Among 9 films that contain sulfur, one with an electron affinity of 3.27 eV, within 0.09 eV, was sought. Candidates were calculated one after another with revTPSS in VASP. Before these calculations, the structures were relaxed with PBE. Earlier calculations had already given the band gap for every candidate. These values are shown in the table.

```
candidate       crystal structure    film  band gap (eV)
Mg2SeS(11-20)                P3m1  10.4 Å          3.307
NaS(10-10)                  P-62m  17.7 Å          0.581
Ba2SO(11-20)                 P3m1   9.2 Å          2.407
Cd3TeSeS(010)                Imm2   8.9 Å          1.304
NaBiS2(11-20)                R-3m   8.1 Å          2.019
SnPbTeS(11-20)                R3m   8.8 Å          1.018
Li4SeS(11-20)                R-3m  10.4 Å          3.378
Cd2SeS(11-20)                P3m1   8.6 Å          1.847
SnS(010)                     Pnma  10.1 Å          0.952
```

Earlier results for films that contain sulfur showed that those with a larger band gap mostly had a smaller electron affinity. This trend guided the choice of candidates.

The first candidate was Ba2SO(11-20), with a calculated electron affinity of 1.47 eV. Since the value fell short of the target, NaS(10-10) was chosen for its smaller band gap of 0.581 eV. Its result was 3.24 eV. This was the crystal sought, and the search for 3.27 eV ended after two runs.